**Determination of the strain along [111] under uniaxial stress that sets the maximum zone-centre phonon frequency without LO shift of FeSi (P2_13)**

This search looks for the strain along [111] under uniaxial stress that gives FeSi (P2_13) a maximum zone-centre phonon frequency without LO shift of 479.39 cm⁻¹, allowing 0.40 cm⁻¹. All runs are done in VASP with PBEsol. The settings at which a run can be performed are -1.6, -0.8, 0, +0.8 and +1.6 %, and no intermediate values are available.

At 0 %, the first calculation yields 481.52 cm⁻¹. Above target. To find the direction, the next run is made at +0.8 %, which gives 480.34 cm⁻¹. A straight line through the two latest results gives about +1.44 %. The nearest setting that can be used is +1.6 %. It gives 479.23 cm⁻¹. This meets the target of 479.39 cm⁻¹ within the tolerance, and the search is complete after three runs.